Which of 10 crystals of space group C2/m comes to a density of 7.167 g/cm³, within 0.200 g/cm³, is found by calculating the candidates one after another with PBE+D3(BJ) in the unnamed code.

The following table shows the mean atomic mass of each candidate, a property available before the search begins.

```
candidate	mean atomic mass (u)
GeP	51.8
Sb2Se3	96.1
Li2Nb4O11	33.0
HfPt2S6	84.6
Co5SbO12	33.8
HfPt2Te6	148.2
HfPt2Se6	115.8
Ga4GeS8	46.8
Sn3Se4S2	81.8
NiPS3	37.2
```

For crystals of space group C2/m, earlier results suggest a useful rule: where the mean atomic mass is higher, the density is mostly higher too. This helps decide which candidate to try.

First in line is HfPt2Te6, with a result of 9.311 g/cm³. The result is above the target. Turning to a crystal with a lower mean atomic mass, we pick HfPt2Se6 (115.8 u) and get 8.772 g/cm³. To bring the value down toward the target, we take HfPt2S6, with a lower mean atomic mass of 84.6 u. Its result is 7.263 g/cm³. With this, the target of 7.167 g/cm³ is met within the tolerance, and the search among the crystals is over.